Screening crystals that contain yttrium for a target band gap

Sought here is a crystal among 10 crystals that contain yttrium with a band gap of 4.99 eV, within 0.20 eV. Values come from vdW-DF-cx in SIESTA, one candidate at a time. Structures used here were relaxed beforehand with PBEsol.

Each candidate's mean atomic mass is known in advance and listed below.

| candidate | structure | mean atomic mass (u) |
|---|---|---|
| Y2Sc2AlN5 | Cm | 36.47 |
| YNiPt4 | Cmmm | 154.65 |
| LaYScAlO6 | I-4 | 39.57 |
| YSc2GaN4 | C2/m | 38.07 |
| Y2Si2O7 | C2/m | 31.45 |
| Y4AlGaIn4N10 | P2/m | 52.58 |
| Y2O3 | Pbcn | 45.16 |
| YSc3Ag4 | Im-3m | 81.91 |
| YSc4InN6 | Cm | 38.97 |
| YAlO3 | R-3 | 32.78 |

For crystals that contain yttrium, a higher mean atomic mass has mostly gone with a smaller band gap in earlier results. The choice is guided by that.

For YSc4InN6, the first candidate, the band gap is 0.47 eV.

With the value too low, Y2Si2O7 is tried next for its lower mean atomic mass of 31.45 u. Result: 4.94 eV.

With a result matching 4.99 eV, this crystal is the one looked for. It took two runs.